At which shear strain between [0001] and [11-20] does the mean nearest-neighbour distance of MoC (WC type) reach 2.1456 Å, within 0.0020 Å? Calculations with PBEsol in GPAW answer this. Calculations are available only at 0, +1.8, +3.6 and +5.4 %.

A first run at 0 % yields 2.1791 Å.

At the first setting, which lies at one end of those available, the value is too high. It follows that the next candidate is +3.6 %. This run gives 2.1466 Å.

The search therefore ends, since the result is within the tolerance.